The question here is which of the 12 crystals of space group R3m that contain selenium comes to a minimum direct gap of 0.5 eV, to within 0.1 eV. Calculations are done one candidate at a time, with r2SCAN+D3(BJ) in VASP.

Earlier calculations give the following values of volume per atom for the candidates:

```
candidate	volume per atom (Å³)
TiSeS	20.742
HfSeS	23.514
SeCO	22.672
ZrSeS	24.020
ScSbSe3	25.367
Bi2Sb2Se3S3	26.532
MoSeS	19.015
NaGaSeS	19.748
AgBiSe2	29.816
BiSbTe2Se	31.830
HgSnSe2	30.147
W4Se7S	20.274
```

Earlier results for crystals of space group R3m that contain selenium show that those with a larger volume per atom mostly have a smaller minimum direct gap, and this guided the choice of candidates.

1. A first calculation for ScSbSe3 returns 1.1 eV.
2. Too high. Moving to a larger volume per atom, the search takes Bi2Sb2Se3S3, at 26.532 Å³, which returns 0.7 eV.
3. With the result too high, the next choice is AgBiSe2, which has a larger volume per atom (29.816 Å³). The calculation gives 1.6 eV.
4. The rule of thumb fails for AgBiSe2: its result is further from the target than before. Volume per atom therefore cannot be the only factor, and the search continues. As the result exceeds the target, the next candidate has a larger volume per atom. BiSbTe2Se (31.830 Å³) yields 0.3 eV.
5. On a linear estimate the target corresponds to a volume per atom of about 31.520 Å³. Among those left, HgSnSe2 lies closest with 30.147 Å³. Its result is 0.5 eV.

This crystal is therefore the one sought, and the search ends here.